**Finding the biaxial strain in the (001) plane that gives Ru2Ge3 (P-4c2) a target band gap**

For Ru2Ge3 (P-4c2), find the biaxial strain in the (001) plane that gives a band gap of 0.275 eV, to within 0.008 eV. You compute each setting with PBE in GPAW. You start from structures that were already relaxed with r2SCAN. For this task, you pick your runs from -0.75, 0, +0.75 and +1.5 % and from nothing else.

You start at 0 % and obtain 0.329 eV. This lies too high. To learn which way the value moves, a second run at +0.75 % follows, giving 0.273 eV. The value is within the tolerance, and the search ends after two runs. If you interpolate between the runs, you get about +0.723 % for exactly 0.275 eV.